I looked for the share of As replaced by Sb at which the mean nearest-neighbour distance of AlGaIn2As4 (R3m) hits 2.540 Å (tolerance 0.010 Å), using LDA in VASP 6.6.1. Runs are only available at 0, 37.5, 62.5, 75 and 100 %.

At 62.5 % the result is 2.589 Å. Too high. With one point the direction is unclear, so a second run at 75 % gives 2.610 Å.

Drawing a straight line through the last two results gives about 33 %. At 37.5 %, the closest setting, the result is 2.541 Å. That is close enough, so the search stops after three runs.

For reference, here are all the runs in the order they were made.

| share replaced (%) | mean nearest-neighbour distance (Å) |
|---|---|
| 62.5 | 2.589 |
| 75 | 2.610 |
| 37.5 | 2.541 |